# Tuning the band gap of ZrHfO4 (Pc) by biaxial strain in the (001) plane

The goal is a band gap of 4.04 eV for ZrHfO4 (Pc), within 0.01 eV. The setting varied is the biaxial strain in the (001) plane. Calculations use PBE in VASP 6.6.1. Calculations are restricted to the settings -2.4, -1.6, -0.8 and 0 %.

The first run is at 0 %. It gives 3.89 eV. With -0.8 %, the second run gives 3.95 eV. It is chosen because the first run, made at the end of the range, gave a value that is too low. Only one side of the range was left to search.

The last step went in the right direction but not far enough. The next run goes further, to -1.6 %. It gives 4.01 eV. The last step fell short. The search continues past it, at -2.4 %. The calculation gives 4.04 eV. The result matches the target of 4.04 eV within the tolerance. No further runs are needed.